### Finding the pressure that gives ZrH (P4_2/mmc) its wanted maximum zone-centre phonon frequency without LO shift

At which pressure does the maximum zone-centre phonon frequency without LO shift of ZrH (P4_2/mmc) reach 1373.07 cm⁻¹, within 8.00 cm⁻¹? Calculations with PET-OMat-S in UPET answer this. The available runs use 0, 3, 6 and 12 GPa, and nothing lies in between.

At 0 GPa, the first calculation yields 1294.90 cm⁻¹. The search starts at the end of the available range, but the value there is too low. As a result, every remaining candidate lies on one side, and 3 GPa comes next. It yields 1336.82 cm⁻¹. From a straight line through the last two points, the target lies at about 5.6 GPa. The nearest setting, 6 GPa, gives 1375.35 cm⁻¹. This meets the target of 1373.07 cm⁻¹ within the tolerance, after three runs in total.

The next table sums up the runs in the order in which the text describes them.

```
pressure (GPa)  max. phonon at Γ, no LO shift (cm⁻¹)
0                                            1294.90
3                                            1336.82
6                                            1375.35
```